## Finding the thickness of a film with (11-20) faces that gives ZrMoN2 (P-6m2) a target work function

This search asks at which thickness of a film with (11-20) faces the work function of ZrMoN2 (P-6m2) reaches 3.783 eV, within 0.008 eV. PBEsol calculations in VASP answer it. Runs exist only at the following settings: 4.4, 5.9, 7.3 and 8.8 Å.

Starting at 8.8 Å, the calculation gives 3.840 eV. A value that is too high at the outermost setting leaves only one direction open. The search therefore tries 5.9 Å next and obtains 3.781 eV. That matches the target of 3.783 eV within the tolerance, and the search ends after two runs.